# Uniaxial strain along z needed to reach a target shortest interatomic distance for ScAl3 (Cu3Au type)

For ScAl3 (Cu3Au type), runs with LDA in the unnamed code search for the uniaxial strain along z that brings the shortest interatomic distance to 2.808 Å, within 0.002 Å. At settings other than -3, -2.4, -1.8, -1.2, -0.6 and 0 %, no runs can be done.

Starting at 0 % yields 2.852 Å.

So far the result is too high. Because stretching a crystal usually moves its atoms apart, the search turns to -1.2 %. The run there gives 2.834 Å.

By a linear estimate, the target lies at about -2.93 %. Running at the nearest setting, -3 %, yields 2.809 Å.

This falls within the tolerance, so the search for 2.808 Å ends with three runs.